Calculations with PBEsol in the unnamed plane-wave code were used to find the uniaxial strain along z that brings the shortest interatomic distance of ZnS (wurtzite) to 2.337 Å within 0.001 Å. The computed settings are restricted to 0, +0.6, +1.2, +1.8, +2.4 and +3 %.

The initial calculation at 0 % yields 2.319 Å. It is known that stretching a crystal usually moves its atoms apart. As the value so far is too low, the next run used +0.6 % and yielded 2.323 Å.

The previous change moved the value toward the target without reaching it. Continuing in the same direction, the run at +1.8 % gives 2.330 Å. A linear estimate based on the last two runs gives about +3.00 %. Of the available settings, +3 % is closest. It yields 2.337 Å. The deviation from the target of 2.337 Å is within the tolerance, and the search ends after four runs.

All runs are summarized in the table below, in the sequence in which they were carried out.

| strain (%) | shortest distance (Å) |
|---|---|
| 0 | 2.319 |
| 0.6 | 2.323 |
| 1.8 | 2.330 |
| 3 | 2.337 |